## Finding the biaxial strain in the (001) plane that gives GaInTe2 (I222) a desired mean nearest-neighbour distance

Calculations with PBE in GPAW 26.7.0 are used to determine the biaxial strain in the (001) plane at which GaInTe2 (I222) reaches a mean nearest-neighbour distance of 2.919 Å, allowing a deviation of 0.001 Å. Calculations are available only at -0.8, 0, +0.8 and +1.6 %, so the answer can be given only in terms of these settings.

A first calculation at 0 % gives a value of 2.906 Å. It is established that stretching a crystal usually moves its atoms apart. As the value found up to this point is too low, the search continued at +0.8 %, where the calculation gave 2.914 Å.

Drawing a straight line through the two most recent runs places the target at roughly +1.30 %, so the next run is made at the nearest available setting, +1.6 %, and gives 2.919 Å. No further calculation is required, as this result already lies within the tolerance.